We want to find, among 9 crystals that contain arsenic, one with a band gap of 7.78 eV, give or take 0.30 eV. Candidates are calculated one after another with DD-RSH-CAM in VASP. Before these calculations, all structures had been relaxed using HSE06+D3. The mean atomic mass of all candidates is already available, as shown in the following table.

```
candidate	structure	mean atomic mass (u)
Sb3As5Se12	Pm	84.38
MgAsSe3	R-3	67.23
As2Se3	Pnma	77.35
SbAs3Se6	Pmc2_1	82.04
Sb5As3Se12	Pm	89.06
AsNF2	Cmc2_1	31.73
Mg2AsPSe6	R3	62.83
AsPN2F4	Cm	26.24
AsOF	Cc	36.64
```

Among crystals that contain arsenic, a higher mean atomic mass has mostly gone with a smaller band gap in earlier results. We use this to choose the next candidate.

We start with SbAs3Se6, which gives 0.86 eV.

The value falls short of the target, which points to a lower mean atomic mass. The next candidate is AsNF2, with 31.73 u, giving 7.72 eV.

This is the crystal in question, found after two runs.